The question is at which strain along [1-100] under uniaxial stress the effective hole mass of ZrHfS4 (P-3m1) reaches 0.487 mₑ, within 0.010 mₑ. It is answered by PBE+D3(BJ) calculations in VASP 6.6.1. Runs can be performed at the following settings only: -4.5, -3, -1.5 and 0 %.

First, 0 % is tried. This gives 0.636 mₑ. Too high a value was returned by the first run, made at an extreme setting. This left settings on a single side, of which −3 % was taken next. It gave 0.485 mₑ. This result is accepted, as it falls within the tolerance of the target. The search required two runs.